I want to find the biaxial strain in the (0001) plane at which GeTe (R3m) has a density of 6.04 g/cm³, within 0.01 g/cm³. For this I use r2SCAN in GPAW. I can only run the calculation at -2, -1, 0, +1 and +2 %, so I will restrict the search to these settings.

To start, I take 0 % and get 6.01 g/cm³.

Since the value is too low and stretching a crystal usually lowers its density, I shift to -1 %. The result there is 6.06 g/cm³. Between -1 % and 0 % there is no further setting to try, and the target 6.04 g/cm³ lies between their results. Neither result is within the tolerance. I take -1 % as the closest, giving 6.06 g/cm³, and estimate by a straight line that -0.6 % would hit the target.